In this exercise we look among 11 crystals that contain oxygen for one with a mean nearest-neighbour distance of 1.766 Å, within 0.020 Å. The mean nearest-neighbour distance is calculated for one candidate at a time with PBE in VASP 6.6.1.

The mean atomic mass of every candidate is known in advance and is given in the following table.

```
candidate	structure	mean atomic mass (u)
TaOsSb2O8	I-4	62
SiO2	C2	20
WSiO4	I-4m2	46
TiMnO3	R-3	30
TiGe3O8	Pmmm	33
Ba7CaZr8O24	Pm-3m	53
La2SiGeO7	Cm	45
CdHClO	P6_3mc	41
Au2BiAsO8	C2	67
ZrSi3O8	Fmm2	25
RuSnPb2O6	Pmm2	73
```

The choice of candidates is guided by earlier results for crystals that contain oxygen, in which a higher mean atomic mass mostly comes with a larger mean nearest-neighbour distance.

We start with WSiO4, whose mean nearest-neighbour distance comes out as 1.831 Å.

Too high. A crystal with a lower mean atomic mass should bring us closer, so we try CdHClO with 41 u, which gives 1.752 Å.

This crystal is therefore the one we were looking for, and the search ends here.